This memo sets out a search among 12 crystals that contain yttrium for a linear thermal expansion coefficient at 300 K of 11.6 ×10⁻⁶/K within 0.4 ×10⁻⁶/K, calculating one candidate at a time with PET-OMAD-S in UPET.

For each candidate, the bulk modulus from previous calculations is tabulated below.

```
candidate   structure  bulk modulus (GPa)
Y3ScNi4Bi4      P-43m                  86
YOs2Si2        I4/mmm                 159
YRu2P2         I4/mmm                 166
Y3MgTl2         P-3m1                  55
NaYO2            R-3m                  85
Y2Si2O7          C2/m                 141
Y3SnC           Pm-3m                  85
YScN2            P3m1                 139
YP          rock salt                  93
LiYTe2           R-3m                  30
YCo2Si2        I4/mmm                 149
Y4As3P          Pm-3m                  85
```

For crystals that contain yttrium, previous results indicate that the linear thermal expansion coefficient at 300 K is mostly smaller where the bulk modulus is higher. The choice of the next candidate follows this trend. We began with NaYO2, which gives 15.0 ×10⁻⁶/K. Being too high, this points towards a higher bulk modulus. The candidate YP, with a bulk modulus of 93 GPa, gives 10.5 ×10⁻⁶/K. Next comes Y3ScNi4Bi4, chosen for its lower bulk modulus of 86 GPa because the last result was too low, and it yields 11.5 ×10⁻⁶/K. The target is met by Y3ScNi4Bi4, at 11.5 ×10⁻⁶/K. The search took three runs.